**Selection from crystals of space group I222 by volume per atom**

Which of 8 crystals of space group I222 has a volume per atom of 23.6 Å³, within 0.3 Å³? Candidates are calculated one after another with r2SCAN in VASP 6.6.1.

Known values of the mean atomic mass for all candidates are as follows.

| candidate | mean atomic mass (u) |
|---|---|
| GaInS2 | 62 |
| BaAg2SnS4 | 75 |
| GaInTe2 | 110 |
| CaAg2SiS4 | 52 |
| Au2SiPbS4 | 95 |
| GaInSe2 | 86 |
| SrAu2SiS4 | 80 |
| KNaAlGaTe4 | 84 |

The choice is guided by a trend seen in earlier results for crystals of space group I222: the mean atomic mass and the volume per atom mostly rise together.

A volume per atom of 26.1 Å³ is obtained for GaInSe2, the first candidate. Too high. A lower mean atomic mass is chosen next, that of BaAg2SnS4 (75 u), which yields 25.4 Å³. This is too high, so a crystal with a lower mean atomic mass is taken next: GaInS2, with 62 u. It gives 23.5 Å³. The search among the crystals ends here, since this one fulfils the condition.